Finding the thickness of a film with (100) faces that gives TiO2 (rutile) a chosen ionisation energy

Goal: an ionisation energy of 7.61 eV for TiO2 (rutile), within 0.02 eV, by choosing the thickness of a film with (100) faces. Method: PBE, run in CP2K 2026.2. These calculations use structures that were relaxed with PBEsol. Only the settings 4.6, 6.9, 9.2 and 11.5 Å are open to us.

The search starts at 6.9 Å, which gives 7.77 eV. This value is too high. One run does not show which way to go. So a second run is made at 9.2 Å, and it gives 7.67 eV. The last step helped but fell short. Going on to 11.5 Å gives 7.61 eV. The target was 7.61 eV. This result lies within the tolerance, so we stop after three runs.